# Searching cadmium-doped crystals that contain oxygen for a wanted change in volume per atom

The task is to find which of 16 cadmium-doped crystals that contain oxygen has a change in volume per atom of −1.83 %, within 0.20 %. For this, the change in volume per atom of one candidate after another is calculated with SevenNet-0, using SevenNet. The table below gives the distance to the site's neighbours for each candidate, as obtained in earlier calculations.

| candidate | crystal structure | defect | mean distance to neighbours (Å) |
|---|---|---|---|
| InGaZnO4 | R3m | Cd-doped, cell of 28 atoms | 2.185 |
| YGaO3 | Pnma | Cd-doped, cell of 40 atoms | 2.240 |
| VBi2AsO8 | I-4 | Cd-doped, cell of 24 atoms | 2.460 |
| InCu3O2 | R-3m | Cd-doped, cell of 24 atoms | 2.339 |
| Al3GaO6 | R3 | Cd-doped, cell of 40 atoms | 2.255 |
| TiZnO3 | R3c | Cd-doped, cell of 40 atoms | 2.311 |
| YAgO2 | P6_3/mmc | Cd-doped, +1.2% biaxial strain in the (0001) plane, cell of 32 atoms | 2.057 |
| Al3InO6 | R3 | Cd-doped, cell of 40 atoms | 2.306 |
| AlInCu2O4 | R-3m | Cd-doped, cell of 32 atoms | 2.245 |
| AlGa3O6 | R3 | Cd-doped, cell of 40 atoms | 2.261 |
| NaMnO2 | P2/c | Cd-doped, cell of 32 atoms | 2.370 |
| Ca3InO | Pm-3m | Cd-doped, cell of 35 atoms | 2.847 |
| Sc2GaInO6 | R3 | Cd-doped, cell of 40 atoms | 2.294 |
| TaNbAl2O8 | Cm | Cd-doped, cell of 36 atoms | 2.234 |
| Al2GaInO6 | R3 | Cd-doped, cell of 40 atoms | 2.261 |
| ZnO | rock salt | Cd-doped, cell of 32 atoms | 2.290 |

In earlier results for cadmium-doped crystals that contain oxygen, crystals with a larger distance to the site's neighbours mostly showed a smaller change in volume per atom. Candidates are therefore picked with this trend in mind.

The search is started with Cd-doped AlInCu2O4. Its change in volume per atom comes out as −0.02 %.

A larger distance to the site's neighbours should bring the value down, so Cd-doped NaMnO2 is chosen, with 2.370 Å. Its result is 0.33 %.

With Cd-doped NaMnO2, the search has moved away from the target, contrary to the rule of thumb. Distance to the site's neighbours is thus only a rough guide, and further candidates are tried. A larger distance to the site's neighbours should bring the value down, so Cd-doped VBi2AsO8 is chosen, with 2.460 Å. Its result is −1.90 %.

With this crystal the target is reached, so no further candidates need to be calculated.